# Thickness of a film with (101) faces at which CoMo2 (I4/mcm) attains the wanted mean nearest-neighbour distance

At which thickness of a film with (101) faces does the mean nearest-neighbour distance of CoMo2 (I4/mcm) come to 2.439 Å, within 0.003 Å? This is answered by PET-OMat-S calculations carried out in UPET 0.3.1. Runs are restricted to 3.7, 5.5, 7.4 and 9.2 Å, and no other settings can be used.

The first run, at 5.5 Å, gives 2.422 Å.

This is too low, and the direction is not yet known, so a second run is made at 9.2 Å. It gives 2.445 Å.

Between 5.5 Å and 9.2 Å the target is crossed. At 7.4 Å, which lies in between, 2.437 Å is obtained.

Since the target is reached within the tolerance, the search is complete.